One candidate at a time, PBE calculations in CP2K 2026.2 are used to find which of 9 crystals of space group P4/mmm that contain nitrogen reaches an elastic constant C33 of 94 GPa, to within 20 GPa. The table below lists the formation energy for each candidate, as obtained in earlier calculations.

| candidate | formation energy (eV/atom) |
|---|---|
| K2CaIN | -0.56 |
| ZrSiCN | -0.35 |
| TaNbCN | -0.84 |
| ZrHfCN | -1.49 |
| HfNbCN | -1.21 |
| YSc2InN4 | -1.24 |
| Sc2InBiN4 | -0.51 |
| YAlN2 | -1.07 |
| CaAg2IN | -0.22 |

Earlier results for crystals of space group P4/mmm that contain nitrogen show that those with a higher formation energy mostly have a lower elastic constant C33. This trend, which holds for crystals of space group P4/mmm that contain nitrogen, was used to guide the choice.

1. Starting with YSc2InN4, an elastic constant C33 of 310 GPa is obtained.
2. To bring the value down, TaNbCN is calculated (formation energy -0.84 eV/atom, higher): 682 GPa.
3. TaNbCN does not follow the rule of thumb: its result moved away from the target. Factors besides the formation energy matter. Search continued. Since the result is too high, CaAg2IN follows, its formation energy being higher at -0.22 eV/atom. It gives 89 GPa.

With this result the search ends, since this crystal is the one being looked for.